Searching among crystals of two elements for a prescribed maximum zone-centre phonon frequency without LO shift

To identify, among 9 crystals of two elements, a crystal with a maximum zone-centre phonon frequency without LO shift of 179 cm⁻¹ to within 5 cm⁻¹, EAM calculations in LAMMPS 22 Jul 2025 are carried out for one candidate after another.

The table below gives the mean atomic mass of each candidate, which is known in advance.

| candidate | structure | mean atomic mass (u) |
|---|---|---|
| FeAg | P4/mmm | 82 |
| TiMo2 | P2_1/m | 80 |
| Co3Pd | Imm2 | 71 |
| NiPd3 | C2/c | 94 |
| Cu3Au5 | I4/mmm | 147 |
| Au2Pb | cubic Laves | 200 |
| Ta2W | Fmmm | 182 |
| Ni3Pd | P-3m1 | 71 |
| TaW3 | Ama2 | 183 |

In earlier results for crystals of two elements, the mean atomic masses and maximum zone-centre phonon frequencies without LO shift have mostly moved in opposite directions, a higher mean atomic mass usually meaning a lower maximum zone-centre phonon frequency without LO shift. The selection follows this pattern. The calculation for Co3Pd, the first candidate, yields 291 cm⁻¹. This is too high, so a crystal with a higher mean atomic mass is taken next: Ta2W, whose mean atomic mass is 182 u. It gives 179 cm⁻¹. The target of 179 cm⁻¹ is matched to within the tolerance, and the search among the crystals stops here.